Selecting among point defects in crystals that contain scandium by defect formation energy

Which of 12 point defects in crystals that contain scandium has a defect formation energy of 2.05 eV, within 0.30 eV? Calculations in the unnamed code with PBEsol answer this, one candidate after another.

The table below gives the outward shift of the neighbours for each candidate. These values come from earlier calculations.

```
candidate,crystal structure,defect,mean outward shift of neighbours (Å)
Sc2AlGaO6,R3,"Sc vacancy (site 2 of 2), cell of 39 atoms",0.18
Y3Sc2Al3O12,Ia-3d,"Y-on-Sc antisite, cell of 80 atoms",0.11
Sc3TiN4,Pm-3m,"N vacancy (next to 6 Sc), cell of 31 atoms",0.06
ScAl2,cubic Laves,"Al-on-Sc antisite, cell of 24 atoms",0.01
Sc4InN5,R-3m,"N vacancy (site 3 of 3), cell of 29 atoms",0.09
ScAlN2,C2/m,"N vacancy (next to 2 Al and 4 Sc), cell of 23 atoms",0.04
Y2Sc3N5,R-3m,"Y vacancy, cell of 39 atoms",0.14
ScAlBi2O6,R3,"Al vacancy, cell of 39 atoms",0.24
ScC,rock salt,"Sc vacancy, cell of 53 atoms",0.14
LaScPd6,P4/mmm,"Pd vacancy (next to 8 Pd and 4 Sc), cell of 31 atoms",-0.03
BaScIO2,Cmcm,"I vacancy, cell of 29 atoms",-0.02
Sc4Ir7Si6,Im-3m,"Si vacancy, cell of 33 atoms",0.03
```

Earlier results for point defects in crystals that contain scandium help here. In them, outward shift of the neighbours and defect formation energy mostly increase together. The choice of candidate follows from this.

First, the N vacancy in Sc4InN5 is calculated. Its defect formation energy is 3.67 eV. Since the result is too high, the next candidate has a smaller outward shift of the neighbours. It is the N vacancy in Sc3TiN4, whose outward shift of the neighbours is 0.06 Å. The calculation gives 4.03 eV. The N vacancy in Sc3TiN4 did not bring the value closer to the target. The rule of thumb fails in this case. So the outward shift of the neighbours does not settle everything. We go on with the search. Since the result is too high, the next candidate has a smaller outward shift of the neighbours. It is the Al-on-Sc antisite in ScAl2, whose outward shift of the neighbours is 0.01 Å. The calculation gives 2.46 eV. A straight line through the last two results puts the target at an outward shift of the neighbours of about 0.00 Å. Among the remaining candidates, the I vacancy in BaScIO2 comes nearest, at -0.02 Å. It gives 3.35 eV. The result for the I vacancy in BaScIO2 is further from the target than before. This runs against the rule of thumb. Other factors besides the outward shift of the neighbours play a part. The search continues. Since the result is too high, the next candidate has a smaller outward shift of the neighbours. It is the Pd vacancy in LaScPd6, whose outward shift of the neighbours is -0.03 Å. The calculation gives 1.99 eV. This crystal meets the target within the tolerance. No further candidates are needed.